Calculations with r2SCAN in GPAW are used to find the thickness of a film with (110) faces at which the electron affinity of MgTe (rock salt) comes to 3.88 eV, within 0.04 eV. Runs are possible at 4.2, 8.4, 12.5 and 16.7 Å and at no other settings.

A first run was made at 16.7 Å, giving 3.99 eV. As the value from the first run, made at the edge of the available settings, was too high, only settings on one side are left to be considered. The run with 8.4 Å gives 3.68 eV.

The target lies between the results at 8.4 Å and 16.7 Å, so 12.5 Å was tried next. It gave 3.88 eV. The result lies within the tolerance of the target, and no further runs are made. In total, three runs were required.